There are 14 crystals that contain sodium to choose from. We want one whose bulk modulus is 139.04 GPa, within 7.00 GPa, and we calculate one candidate at a time with PBEsol in Quantum ESPRESSO 7.5.

We start from values found in earlier calculations. The following table gives the volume per atom for each candidate.

| candidate | structure | volume per atom (Å³) |
|---|---|---|
| NaPF6 | Fm-3m | 15.24 |
| Cs2NaScF6 | Fm-3m | 17.00 |
| NaNbO3 | cubic perovskite | 12.24 |
| NaTaN2 | R-3m | 11.82 |
| NaZnF3 | cubic perovskite | 12.74 |
| Ba2NaBrO6 | Fm-3m | 13.72 |
| NaInSi | P4/nmm | 24.20 |
| Na4H3F | Pm-3m | 13.36 |
| NaTlGeF6 | F-43m | 15.88 |
| NaGe3 | Cu3Au type | 18.88 |
| NaScF4 | R-3m | 12.14 |
| KNaTaNbO6 | Pmmm | 12.41 |
| Na3LiBr4 | P-43m | 32.02 |
| Cs3NaF4 | Pm-3m | 24.15 |

Earlier results for crystals that contain sodium show that those with a larger volume per atom mostly have a lower bulk modulus. We use this to guide the choice.

First in line is Ba2NaBrO6. The calculated bulk modulus is 89.66 GPa. The value is below the target. We therefore choose NaTaN2, which has a smaller volume per atom of 11.82 Å³, and obtain 143.74 GPa. That is close enough to 139.04 GPa, and the search ends with this crystal.